## Progress on adjusting strain along [010] under uniaxial stress to bring the mean nearest-neighbour distance of WTeS (Pm) to a target value

For WTeS (Pm), the task is to tune the strain along [010] under uniaxial stress until the mean nearest-neighbour distance is 2.533 Å, within 0.001 Å. Each setting is calculated with r2SCAN+D3(BJ) in VASP. Only the settings -3, -2, -1 and 0 % are available for runs.

The first run, at 0 %, gives 2.536 Å.

Our current value was too high. Physics helps here: stretching a crystal usually moves its atoms apart. That fixes the side of the next setting, −2 %, and the run there gave 2.530 Å.

Drawing a straight line through the last two results puts the target at roughly −1.0 %. The next run was therefore at −1 %, the nearest available setting, and gives 2.533 Å.

The value is within the tolerance, and we stopped the search at this point, after three runs in total.